## Search over strain along [11-20] under uniaxial stress for a target volume per atom in HgSnSe3 (P3m1)

Using PBE+D3(BJ) in VASP, the strain along [11-20] under uniaxial stress is varied until the volume per atom of HgSnSe3 (P3m1) lies within 0.02 Å³ of 25.25 Å³. Runs are possible at 0, +1.2, +2.4 and +3.6 % only, so the answer has to be one of these settings.

A first run is made at +2.4 % and gives 25.41 Å³. The value so far is too high. Since stretching a crystal usually gives it more volume, the next setting is +1.2 %, which gives 25.29 Å³. Moving in the right direction but falling short, the search continues at 0 %, which gives 25.20 Å³. Between 0 % and +1.2 %, two neighbouring settings, the result passes through 25.25 Å³, but neither one lies within the tolerance. The nearest result is 25.29 Å³ for +1.2 %. A straight line between them would reach the target at roughly +0.7 %.